Worked example: the biaxial strain in the (110) plane at which KLiSe (P4/nmm) reaches a given isotopically pure lattice thermal conductivity at 300 K

For KLiSe (P4/nmm) we seek the biaxial strain in the (110) plane that brings its isotopically pure lattice thermal conductivity at 300 K to 3.2 W/(m K), allowing a tolerance of 0.1 W/(m K). The calculations are run with PBEsol in GPAW 26.7.0. The settings at which a run can be made are -0.75, 0, +0.75 and +1.5 %, and none besides.

The opening run is made at 0 %, and it returns 3.9 W/(m K). Too high so far. To learn which way the value moves, we add a run at -0.75 %, which yields 4.2 W/(m K). A straight line through the last two runs reaches the target at about +1.75 %. The nearest available setting is +1.5 %, which gives 3.2 W/(m K). The value is now close enough to 3.2 W/(m K), and no further runs are needed.